Calculations with the unnamed plane-wave code at the PBE level were used to find the share of Cd replaced by Zn for which the bulk modulus of CdO (rock salt) lies within 2 GPa of 134 GPa. I could run the calculations only at the following settings: 0, 25, 50, 75 and 100 %.

A first run at 50 % resulted in 141 GPa. Too high a value and no indication of direction led to a second run, at 75 %, which yielded 151 GPa.

A straight line through the last two runs reaches the target at about 32 %. The nearest available setting is 25 %, and it gave 133 GPa. With this value inside the tolerance, I ended the search, having made three runs.

All of the calculations discussed above are summarised in the following table in order of execution.

```
share replaced (%)  bulk modulus (GPa)
50                                 141
75                                 151
25                                 133
```